# Locating a prescribed Young's modulus within crystals that contain indium

We seek, among 16 crystals that contain indium, a crystal whose Young's modulus is 151 GPa, to within 5 GPa. Candidates are calculated one after another with MACE-MPA-0 in MACE 0.3.16.

The following table gives the formation energy of the candidates. The values come from earlier calculations.

```
candidate     structure  formation energy (eV/atom)
InNiCu2           F-43m                      -0.012
InB3P4            P-4m2                      -0.163
InSb           wurtzite                      -0.123
AlIn2As2N          P3m1                      -0.085
Ga2In3P5           Imm2                      -0.295
In2SbP              R3m                      -0.125
In2SeS           P4/mmm                      -0.409
In3Ag2            P-3m1                      -0.002
GaIn2As3           P3m1                      -0.257
Al2GaInSbAs3         Cm                      -0.304
Al3Ga3In2N8          Pm                      -0.680
Ga3InSbAs2P        Pmm2                      -0.275
MgInNi2         Heusler                      -0.199
Al2GaIn2P5           Cm                      -0.415
InCu3Ag2Sn2          Pm                       0.073
In3AgSe2N2        P-4m2                      -0.100
```

Among crystals that contain indium, a higher formation energy has in earlier results mostly gone together with a lower Young's modulus. The search draws on this tendency.

1. The search starts with Al3Ga3In2N8. The result is 220 GPa.
2. The next candidate, InCu3Ag2Sn2, has a higher formation energy of 0.073 eV/atom, since the last result was too high. It gives 31 GPa.
3. The last two results define a straight line. It reaches the target at a formation energy of roughly -0.405 eV/atom, so In2SeS, at -0.409 eV/atom, is next. Its value is 41 GPa.
4. This is too low, so a crystal with a lower formation energy comes next. It is Al2GaIn2P5, with a formation energy of -0.415 eV/atom, and it gives 99 GPa.

The search ends without a match. On the results so far and the rule that guided the search, the wanted crystal should have a formation energy between -0.680 eV/atom and -0.415 eV/atom. None of the untried candidates lies in that range. The closest result was that of Al2GaIn2P5, at 99 GPa.